The aim was to find the pressure at which MgTiO3 (R-3) attained a density of 4.06 g/cm³ within 0.02 g/cm³. Calculations were performed with PET-MAD-S 1.6 in UPET. Only the settings 0, 2.5, 5 and 10 GPa were available for the calculations.

At 0 GPa, the initial run resulted in 3.90 g/cm³. The result was too low, so the next setting was taken on the side indicated by the relation that pressure raises the density. 2.5 GPa was then calculated, giving 3.96 g/cm³.

A linear estimate based on the last two runs gave about 6.7 GPa, and the next calculation was made at the nearest setting, 5 GPa. It gave 4.02 g/cm³. The previous step moved toward the target without reaching it. A run further along, at 10 GPa, yielded 4.11 g/cm³. Although the target of 4.06 g/cm³ lay between the results for the neighbouring settings 5 GPa and 10 GPa, neither was within the tolerance, and the search therefore found no suitable setting. The best result was 4.02 g/cm³, for 5 GPa. Interpolating linearly between the two gave an estimate of about 7.2 GPa.